Calculations with PBEsol in VASP 6.6.1 were used to determine the pressure at which BaSrZr2O6 (Imm2) attains a mean nearest-neighbour distance of 2.1621 Å, within 0.0030 Å. Within this study, runs can be made at 0, 4, 8 and 16 GPa and at no other setting.

The first run, at 0 GPa, gives 2.1905 Å. At this stage the result was too high. It is known that pressure usually brings the atoms closer together, so 4 GPa was chosen next, giving 2.1719 Å. Moving further in the same direction, to 16 GPa, yields 2.1268 Å. The linear estimate from the last two runs is about 6.6 GPa. Choosing the nearest setting, 8 GPa, gives 2.1554 Å. No setting reached the target of 2.1621 Å. The neighbouring settings 4 GPa and 8 GPa bracket it, but neither result lies within the tolerance. The closest is 8 GPa, with 2.1554 Å, and linear interpolation between the two results places the target at about 6.4 GPa.